Which of the 14 films with (11-20) faces that contain sulfur reaches an ionisation energy of 5.262 eV, within 0.080 eV? To answer this, HSE06 calculations in VASP are run for one candidate at a time. The crystal structures had been relaxed with PBEsol before these calculations. Earlier calculations give the band gap of each candidate, as listed below.

\begin{tabular}{lrrr}
\hline
candidate & crystal structure & film & band gap (eV) \\
\hline
MgCdSeS(11-20) & R3m & 6.2 Å & 3.229 \\
Pb2TeS(11-20) & R-3m & 4.4 Å & 2.103 \\
GeSn2Te2S(11-20) & P3m1 & 6.3 Å & 0.669 \\
NaBiS2(11-20) & R-3m & 12.0 Å & 2.355 \\
Pb2SeS(11-20) & P3m1 & 10.4 Å & 0.918 \\
Ge3TeSeS(11-20) & P3m1 & 4.0 Å & 1.486 \\
ScInSO(11-20) & – & 7 Å, O at the surface & 1.892 \\
MgZn2CdS4(11-20) & P3m1 & 9.8 Å & 3.574 \\
Zn2TeS(11-20) & P3m1 & 6.1 Å & 3.039 \\
Zn7Al7P5S7N2(11-20) & – & 13 Å, N at the surface & 2.762 \\
Sn2TeS(11-20) & R-3m & 4.3 Å & 1.626 \\
ZnHgSeS(11-20) & P3m1 & 4.0 Å & 3.082 \\
MgZn2S3(11-20) & P3m1 & 7.7 Å & 3.904 \\
CdHgS2(11-20) & P3m1 & 8.3 Å & 2.333 \\
\hline
\end{tabular}

Guiding the choice is a trend seen in earlier results for films with (11-20) faces that contain sulfur, where a larger band gap mostly goes with a higher ionisation energy. Starting with Zn2TeS(11-20), the calculation gives 6.158 eV. The value lies above the target, so the search turns to a smaller band gap and takes ScInSO(11-20), at 1.892 eV. This gives 4.757 eV. Drawing a straight line through the two latest results gives a band gap of about 2.305 eV. Among the remaining crystals, CdHgS2(11-20) (2.333 eV) is nearest, with a result of 6.503 eV. According to a straight line through the last two points, a band gap of about 2.020 eV should meet the target. The closest remaining choice, Pb2TeS(11-20) at 2.103 eV, gives 5.197 eV. Thus the crystal being looked for is found after four runs.